Target: a density of 5.4 g/cm³ for Ge2NF (Aem2), with a tolerance of 0.1 g/cm³. We vary the pressure and calculate each case with rev-vdW-DF2 in VASP. The available runs are at 0, 1.5, 3 and 4.5 GPa only.

Starting from 3 GPa, we obtain 5.2 g/cm³.

We are too low at the moment. We know that pressure raises the density. That points to 4.5 GPa, which gives 5.4 g/cm³. That is within the tolerance, so the search stops here.